A search of crystals of space group Cm for a given effective electron mass

Among 9 crystals of space group Cm, which has an effective electron mass of 0.04 mₑ, within 0.01 mₑ? We calculate the effective electron mass for one candidate after another with PBEsol in GPAW 26.7.0. Structural relaxation was carried out separately, with r2SCAN, prior to these calculations.

For each candidate, the minimum direct gap from earlier calculations is:

```
candidate    minimum direct gap (eV)
Zn6Se5S                        1.239
ZnBeHgTe3                      0.846
Cd4TeSeS2                      0.357
Ga5As4P                        0.699
MgCu2SiSe3S                    0.866
Ta3NbN4O4                      2.199
Mg5Zn3Se4S4                    1.784
ZnCu2SiSeS3                    0.943
MgPb4Se2S3                     1.030
```

Among crystals of space group Cm, a larger minimum direct gap mostly goes with a larger effective electron mass, according to earlier results. The search uses this rule.

1. The first run concerns Zn6Se5S and gives 0.10 mₑ.
2. The value exceeds the target, so the choice moves to a smaller minimum direct gap. MgPb4Se2S3 (1.030 eV) gives 0.22 mₑ.
3. This departs from the rule of thumb, since the result for MgPb4Se2S3 moved away from the target. The minimum direct gap is not all that counts. The search continues. To lower the result, the next candidate has a smaller minimum direct gap: ZnBeHgTe3 at 0.846 eV, yielding 0.08 mₑ.
4. This result is too high. A crystal with a smaller minimum direct gap is tried next. That is Ga5As4P, with a minimum direct gap of 0.699 eV. It gives 0.04 mₑ.

This is the required crystal. The search took four runs.